The question is at which biaxial strain in the (0001) plane the density of AlIn3Sb3N (R3m) reaches 5.61 g/cm³, within 0.01 g/cm³. Calculations with PET-MAD-S 1.6 in UPET answer it. Only the settings -1.2, 0, +1.2 and +2.4 % are available for runs.

At 0 % the result is 5.70 g/cm³.

The result up to now is too high. The relevant fact is that stretching a crystal usually lowers its density. This points toward +1.2 %. At +1.2 % the value is 5.61 g/cm³.

This lies within the tolerance, and the search ends.